Selecting from single layers by their effective hole masses

Among 8 single layers, we look for one whose effective hole mass comes to 0.417 mₑ, allowing 0.010 mₑ. The effective hole mass is obtained with r2SCAN in GPAW 26.7.0, candidate by candidate. Before these calculations, all structures were relaxed with rev-vdW-DF2.

As a starting point, the minimum direct gap of each candidate is taken from earlier calculations and shown in the table.

```
candidate	minimum direct gap (eV)
WS2	2.018
Pb2TeSe	1.181
W2TeSe3	1.581
ScGe2SbS5	0.974
ScGe2SbSe5	0.886
LiSbO2	3.309
Ge2TeSe	0.790
Sn4SeS3	1.352
```

For single layers, earlier results link a larger minimum direct gap to a larger effective hole mass in most cases. The choice of the next candidate follows this rule. We begin with Pb2TeSe, which gives 0.141 mₑ. The result lies below the target. The next candidate therefore has a larger minimum direct gap, namely WS2 at 2.018 eV, and gives 0.411 mₑ. Here the target of 0.417 mₑ is met, and the crystal in question has been found after two runs.